Which biaxial strain in the (010) plane gives Sb4Se3S3 (Pmn2_1) a volume per atom of 24.838 Å³, within 0.030 Å³? Runs with PBE+D3(BJ) in VASP settle the question. Calculations are available only at the following settings: -2.4, -1.6, -0.8 and 0 %.

The run at 0 % comes first and gives 25.026 Å³.

The value so far is too high. Since stretching a crystal usually gives it more volume, the next run uses -0.8 %, which gives 24.831 Å³.

The result meets the target of 24.838 Å³ within the tolerance, so no further run is needed. The search took two runs.

Exactly 24.838 Å³ would follow at about -0.771 %, by interpolation between the runs.